Finding a crystal with a chosen maximum zone-centre phonon frequency without LO shift among crystals of space group C2/m that contain antimony

The target is a maximum zone-centre phonon frequency without LO shift of 121.06 cm⁻¹, within 20.00 cm⁻¹. The candidates are 10 crystals of space group C2/m that contain antimony. One candidate at a time is calculated with MACE-MPA-0 in MACE. Earlier calculations give the mean nearest-neighbour distance of each candidate. The table lists these values.

```
candidate     mean nearest-neighbour distance (Å)
Sr4RhSbO8                                    2.15
Bi4SbBrO4                                    2.51
Li3V2SbO6                                    2.08
Ba2LaSbO6                                    2.21
Ge3Sb2Te3Se3                                 2.83
LaYRu4Sb4                                    2.73
InAuSb2                                      2.89
Bi4SbIO4                                     2.51
LaCoSb3                                      2.59
FeRuSb2O6                                    2.01
```

The choice of candidate follows a rule for crystals of space group C2/m that contain antimony. In earlier results, a larger mean nearest-neighbour distance mostly came with a lower maximum zone-centre phonon frequency without LO shift.

1. Candidate one is Ge3Sb2Te3Se3. The calculated value is 147.57 cm⁻¹.
2. The target is lower. Hence InAuSb2 is tried, whose mean nearest-neighbour distance is larger at 2.89 Å. Its value is 127.37 cm⁻¹.

This result meets the target of 121.06 cm⁻¹. The search ends with this crystal.